Using PBEsol in VASP, we determined the biaxial strain in the (001) plane required for the minimum direct gap of InP (zinc blende) to equal 0.46 eV within 0.01 eV. Runs are available at -2, -1, 0, +1 and +2 % and at no other settings.

The first calculation, at -1 %, gave 0.58 eV. The result lies above the target. To establish the trend, a second point was calculated at 0 %, giving 0.57 eV. The value moved towards the target without reaching it. A further calculation at +1 % returned 0.45 eV. With this value inside the tolerance, the search was concluded. Interpolating the results, a value of exactly 0.46 eV would be expected at approximately +0.92 %.

The following table gathers every run mentioned in this section, arranged in the order in which each was made.

\begin{tabular}{lr}
\hline
strain (\%) & minimum direct gap (eV) \\
\hline
-1 & 0.58 \\
0 & 0.57 \\
1 & 0.45 \\
\hline
\end{tabular}